# Search among crystals of two elements for a given mean nearest-neighbour distance

Target: a mean nearest-neighbour distance of 2.8783 Å ± 0.0300 Å. Candidates: 14 crystals of two elements. Method: optB88-vdW, VASP, one candidate per run. The mean atomic mass of each candidate is already known and is listed below.

| candidate | structure | mean atomic mass (u) |
|---|---|---|
| Ga3Rh | Cu3Au type | 78 |
| TaAl3 | Cmmm | 65 |
| HfIr3 | Cu3Au type | 189 |
| SiC | P6_3mc | 20 |
| GaSe | R3m | 74 |
| FeCo | CsCl type | 57 |
| PdSb | NiAs type | 114 |
| Ni2Ge | P-62m | 63 |
| InSb | zinc blende | 118 |
| SnO2 | Pbcn | 50 |
| ZrMo | CsCl type | 94 |
| HfSi | Cmmm | 103 |
| Si7C | P-43m | 26 |
| TlI | rock salt | 166 |

For crystals of two elements, previous results show that the mean nearest-neighbour distance is mostly larger where the mean atomic mass is higher. The next candidate is chosen with this in mind.

TaAl3 is calculated first, giving a mean nearest-neighbour distance of 2.7409 Å. Below target. Next: Ga3Rh, higher mean atomic mass (78 u). Result: 2.7982 Å. A straight line through the last two results puts the target at a mean atomic mass of about 96 u. Of the remaining candidates, ZrMo (94 u) comes nearest, and it gives 2.8881 Å. The crystal sought has thus been found, and the search is complete.